We want the lattice parameter c of Li4CuAsF3 (P6/mmm) to come to 4.945 Å, within 0.005 Å, by changing the pressure. Calculations with WC in SIESTA 5.4.2 show when it does. Keep in mind that runs can be done at 0, 1.5, 3 and 4.5 GPa and nowhere in between.

The first run, at 0 GPa, gives 5.040 Å. So far the result is too high. We know that pressure usually shortens the lattice parameters, so we move to 1.5 GPa and get 5.005 Å. From the last two runs, a linear estimate puts the target at about 4.1 GPa. At 4.5 GPa, the nearest available setting, the result is 4.945 Å. That is close enough to 4.945 Å, so we stop.